### Adjusting the biaxial strain in the (001) plane to reach a set volume per atom in FeCo4Pt3 (I4/mmm)

To establish the biaxial strain in the (001) plane that gives FeCo4Pt3 (I4/mmm) a volume per atom of 12.65 Å³ (tolerance 0.01 Å³), a series of PBEsol calculations was performed with VASP 6.6.1. Runs are available at 0, +1, +2 and +3 % and at no other settings.

An initial calculation at 0 % returned 12.47 Å³. The next setting, +2 %, was selected on physical grounds: the value so far was too low, and stretching a crystal usually gives it more volume. This run gave 12.65 Å³. With this value inside the tolerance, the search was concluded.